Among 16 crystals that contain carbon, we seek one whose Drude plasma energy equals 4.01 eV within 0.20 eV, evaluating the candidates one after another with r2SCAN in VASP 6.6.1.

The table below gives the Fermi velocity of each candidate, taken from earlier calculations.

| candidate | structure | mean Fermi velocity (×10⁵ m/s) |
|---|---|---|
| AlWCO | P3m1 | 3.20 |
| TiMoC | P3m1 | 2.04 |
| TaSiC2 | P3m1 | 3.39 |
| TiNbCN | Pmm2 | 2.77 |
| YC2 | I4/mmm | 9.66 |
| WMoSiC | Pmm2 | 3.91 |
| HfWCN | P3m1 | 3.63 |
| ZrC2 | P6/mmm | 8.63 |
| Y2C | R-3m | 2.26 |
| WSiC2 | R3m | 3.50 |
| VWSiC | Pmm2 | 2.85 |
| Ta2SiC | Pmm2 | 3.39 |
| TaC2 | P6/mmm | 7.95 |
| W2SiC | Pmm2 | 3.47 |
| WSiC | I4mm | 4.99 |
| HfNbC | R3m | 4.11 |

Previous results for crystals that contain carbon suggest that their Drude plasma energy mostly rises with the Fermi velocity, being higher where the Fermi velocity is higher. This relation guided which candidates were tried.

We begin with Y2C, which gives 2.23 eV. The result is below the target, so HfNbC, with a higher Fermi velocity of 4.11 ×10⁵ m/s, is calculated next and gives 4.62 eV. A linear estimate from the last two results places the target near a Fermi velocity of 3.64 ×10⁵ m/s, so we take HfWCN, the closest remaining candidate at 3.63 ×10⁵ m/s, which yields 3.64 eV. From the last two results, a linear estimate suggests a Fermi velocity of about 3.81 ×10⁵ m/s. Among the remaining crystals, WMoSiC (3.91 ×10⁵ m/s) lies nearest and gives 4.16 eV. Since this result lies within the tolerance, the crystal is the one sought, and no further candidates were needed.